# On the strain along [100] under uniaxial stress required for a given volume per atom of ZrO2 (P4_2/nmc)

The aim was a volume per atom of 11.045 Å³ for ZrO2 (P4_2/nmc), to within 0.006 Å³, by adjusting the strain along [100] under uniaxial stress. The calculations used PBEsol in VASP. It should be said that the calculations are restricted to -1.6, -0.8, 0, +0.8 and +1.6 %.

At 0 %, the calculation gives 11.099 Å³.
At this point the result is too high. It is known that stretching a crystal usually gives it more volume, so the search moves to -1.6 %. This gives 11.043 Å³.
This meets the target within the tolerance. The search is complete after two runs.